Among 11 crystals that contain scandium, we looked for one with a formation energy of −2.369 eV/atom, within 0.070 eV/atom. The formation energy was calculated with LDA in SIESTA 5.4.2, candidate by candidate. The table shows the mean nearest-neighbour distance of the candidates, as found in earlier calculations.

| candidate | mean nearest-neighbour distance (Å) |
|---|---|
| ScInN2 (P4/mmm) | 2.264 |
| Sc3AlC (Pm-3m) | 2.399 |
| YSc2N3 (Immm) | 2.238 |
| Sc4AlN5 (C2/m) | 2.155 |
| Sc2GaInN4 (P2/m) | 2.197 |
| ScN (P6_3/mmc) | 2.118 |
| YSc2InN4 (P2/m) | 2.258 |
| YSc2N3 (C2/m) | 2.249 |
| ScIn2AsP2 (P-6m2) | 2.545 |
| ScAuIN (R3m) | 2.446 |
| ScTaO4 (Pc) | 1.983 |

Earlier results for crystals that contain scandium showed a pattern. Those with a larger mean nearest-neighbour distance mostly had a higher formation energy. This guided the choice. The first candidate was ScIn2AsP2. Its formation energy came out as −0.231 eV/atom. Above the target. A crystal with a smaller mean nearest-neighbour distance was needed. We took Sc2GaInN4 (2.197 Å), which gave −1.409 eV/atom. That was too high. So a crystal with a smaller mean nearest-neighbour distance came next: ScTaO4, with 1.983 Å. It gave −3.697 eV/atom. From the last two results, a straight line pointed to a mean nearest-neighbour distance near 2.107 Å. We took ScN, whose mean nearest-neighbour distance was 2.118 Å. It gave −2.413 eV/atom. That result lay within the tolerance. This was the crystal looked for, found after four runs.